## Step by step: choosing the biaxial strain in the (0001) plane for a wanted density in CdI2 (P-3m1)

The task was to find the biaxial strain in the (0001) plane that brought the density of CdI2 (P-3m1) to 5.518 g/cm³, within 0.020 g/cm³. Each run was a PBE+D3(BJ) calculation done in Quantum ESPRESSO. We restricted ourselves to -3, -1.5, 0, +1.5 and +3 %, because no calculations could be carried out at any other setting.

We started at 0 % and got 5.712 g/cm³.

We were too high at this stage. Since stretching a crystal usually lowers its density, we moved to +1.5 %, on the side that should correct this. That run gave 5.611 g/cm³.

A straight line through the last two runs reached the target at about +2.9 %. The nearest setting available was +3 %, which gave 5.513 g/cm³.

This was within the tolerance, so the search stopped here.

The runs described so far are gathered in the following table, in the order in which they were done.

\begin{tabular}{lr}
\hline
strain (\%) & density (g/cm³) \\
\hline
0 & 5.712 \\
1.5 & 5.611 \\
3 & 5.513 \\
\hline
\end{tabular}